The search covers 10 crystals that contain gallium. The goal is a formation energy of -0.221 eV/atom, within 0.010 eV/atom. One by one, candidates get an LDA calculation in GPAW 26.7.0.

Past calculations have worked out the volume per atom for each of these crystals. The table below collects them.

```
candidate     structure  volume per atom (Å³)
GaAgSeS             R3m                21.143
Hf2Ga            I4/mcm                18.664
AlGa5Sb4As2        C222                25.921
Al2GaAs3           P3m1                22.366
AlGaSbAs            R3m                25.029
Al3GaSb4          I-42m                28.224
GaN            wurtzite                11.504
Al3Ga5Sb4As4         Cm                25.047
AlGaInAs3          P3m1                23.910
Ga4SbP3           P-43m                21.804
```

A rule of thumb guides the next pick. In earlier results for crystals that contain gallium, those with a larger volume per atom mostly have a higher formation energy.

We start with AlGa5Sb4As2. The result is -0.177 eV/atom. That is too high. So the next crystal should have a smaller volume per atom. We pick Al3Ga5Sb4As4, with 25.047 Å³. It gives -0.220 eV/atom. That matches the target of -0.221 eV/atom. The search ends here, after two runs.